# Picking one of the crystals of space group P3m1 that contain phosphorus by its maximum zone-centre phonon frequency without LO shift

Among 12 crystals of space group P3m1 that contain phosphorus, one with a maximum zone-centre phonon frequency without LO shift of 714.4 cm⁻¹ is wanted. Results within 20.0 cm⁻¹ count as a match. The maximum zone-centre phonon frequency without LO shift comes from PET-OMat-S+D3(BJ) calculations in UPET 0.3.1, done for one candidate after another.

For each candidate, the volume per atom is already known from earlier work. The table shows these values.

\begin{tabular}{lr}
\hline
candidate & volume per atom (Å³) \\
\hline
CaMg2BiP & 24.8 \\
GaIn5P6 & 24.7 \\
Al3As2P & 21.9 \\
GaInBP3 & 18.8 \\
Al3Sb3As5P & 26.9 \\
GaIn5As5P & 27.1 \\
Ga2AsP & 21.5 \\
ZrPI & 26.7 \\
SiGeP2 & 22.8 \\
Al3Ga3AsP5 & 20.6 \\
In2AsP & 27.0 \\
AlB2SbP2 & 16.5 \\
\hline
\end{tabular}

Earlier results for crystals of space group P3m1 that contain phosphorus show a trend. Those with a larger volume per atom mostly have a lower maximum zone-centre phonon frequency without LO shift. We use this to guide the choice.

1. For the first run, I chose SiGeP2. Its calculated maximum zone-centre phonon frequency without LO shift is 507.3 cm⁻¹.
2. This result is too low. So the next candidate should have a smaller volume per atom. I chose GaInBP3, with a volume per atom of 18.8 Å³. It gives 725.6 cm⁻¹.

This crystal meets the target. No further candidates need to be checked.